# Strain along [100] under uniaxial stress required for a target band gap of ScGa2InN4 (Pm)

Target: a band gap of 1.30 eV for ScGa2InN4 (Pm), within 0.01 eV, set by strain along [100] under uniaxial stress. Runs use PBE in the unnamed code. The choice of setting is restricted to 0, +1.5, +3 and +4.5 %.

Starting at +1.5 % gives 1.38 eV.

Too high, with no direction known from one run. A second run at +4.5 % gives 1.20 eV.

A linear estimate from the last two runs puts the target near +2.8 %. The closest setting available is +3 %, which gives 1.30 eV.

This meets the target within the tolerance, and no further runs are needed.